# Search among crystals of space group R-3m that contain gallium for a target Fermi velocity

We searched 8 crystals of space group R-3m that contain gallium for one with a Fermi velocity of 7.16 ×10⁵ m/s (within 0.10 ×10⁵ m/s). Candidates were calculated one after another with PBEsol in Quantum ESPRESSO 7.5. The mean atomic mass was already known for every candidate and is listed below.

```
candidate  mean atomic mass (u)
VGaO2                        38
VGaSe2                       70
GaAgTe2                     108
CaGa2                        60
VGaS2                        46
GaAlAs2                      62
Ga2TeS                       75
Ga2CS                        46
```

We used a trend from earlier results for crystals of space group R-3m that contain gallium: those with a higher mean atomic mass mostly have a higher Fermi velocity.

The first candidate was GaAlAs2, and its Fermi velocity came out as 7.38 ×10⁵ m/s.

Since the result was too high, we chose CaGa2, with a lower mean atomic mass (60 u). Its result was 7.11 ×10⁵ m/s.

This crystal met 7.16 ×10⁵ m/s, which ended the search after two runs.